**Screening crystals of space group I-4 by shear modulus**

Using SevenNet-l3i5 in SevenNet, the shear modulus was calculated for one candidate at a time, to find which of 10 crystals of space group I-4 reaches 90.1 GPa, within 3.0 GPa. Earlier calculations give the following values of mean nearest-neighbour distance for the candidates.

| candidate | mean nearest-neighbour distance (Å) |
|---|---|
| Cu2HgSnSe4 | 2.491 |
| Mg4ScNbO8 | 1.921 |
| Hf2SiGeO8 | 1.798 |
| Zr2SiGeO8 | 1.803 |
| Si4PbC5 | 1.930 |
| GaTlCu2S4 | 2.354 |
| LiSiBSe4 | 2.197 |
| Mg2HfSiAs4 | 2.483 |
| MgZnSiGeP4 | 2.324 |
| MgBeGe2As4 | 2.376 |

For crystals of space group I-4, previous calculations suggest a simple rule: where the mean nearest-neighbour distance is larger, the shear modulus is mostly lower. The next candidate is picked accordingly.

Starting with MgZnSiGeP4, the calculated shear modulus is 29.1 GPa.

That is too low, so a crystal with a smaller mean nearest-neighbour distance comes next: Zr2SiGeO8, with a mean nearest-neighbour distance of 1.803 Å. It gives 81.5 GPa.

The value falls short, which points to a crystal with a smaller mean nearest-neighbour distance. Next is Hf2SiGeO8 (1.798 Å), giving 90.1 GPa.

This crystal is the one we were looking for, so the search stops here.